At which biaxial strain in the (001) plane does HfSnO4 (Cmmm) have a maximum zone-centre phonon frequency without LO shift of 739.02 cm⁻¹, within 3.00 cm⁻¹? To be answered by PBEsol calculations in VASP. Runs are available only at 0, +0.8, +1.6 and +2.4 %.

First run at 0 % gives 761.69 cm⁻¹. Result of the first run is above the target. That run already sat at the limit of the range, so the search can only move one way. +1.6 % gives 733.77 cm⁻¹. Since the target falls between 0 % and +1.6 %, the next run is at +0.8 %. It gives 747.69 cm⁻¹. Between +0.8 % and +1.6 %, which are neighbours among the available settings, the result passes 739.02 cm⁻¹, but neither run is within tolerance. Best available: +1.6 %, 733.77 cm⁻¹. Estimated crossing by linear interpolation: about +1.30 %.